Here it is shown how one of 9 crystals of space group Pmmn that contain oxygen can be found with a bulk modulus within 6.0 GPa of 113.0 GPa. Each calculation is made with PBEsol in the unnamed plane-wave code and covers a single candidate.

Before the search is started, the known values of formation energy for the candidates are listed, taken from earlier calculations.

\begin{tabular}{lr}
\hline
candidate & formation energy (eV/atom) \\
\hline
V2O5 & -2.3239 \\
Nb2O5 & -2.7004 \\
Ta2O5 & -2.8773 \\
ZrHfO4 & -3.5088 \\
RbV2O5 & -2.4103 \\
KV2O5 & -2.4175 \\
Ag2GeO3 & -0.7912 \\
Li2VAlO4 & -2.4015 \\
Ag2SiO3 & -1.3057 \\
\hline
\end{tabular}

For crystals of space group Pmmn that contain oxygen, the formation energy and the bulk modulus have mostly moved in opposite directions in earlier results: a higher formation energy went with a lower bulk modulus. The next candidate is chosen on this basis.

1. The first candidate is Ag2GeO3, for which a bulk modulus of 102.8 GPa is obtained.
2. This result is too low, so a crystal with a lower formation energy is chosen next: Ag2SiO3, whose formation energy is -1.3057 eV/atom. It gives 115.4 GPa.

Since the result is close enough to the target, 113.0 GPa, this crystal is taken as the answer.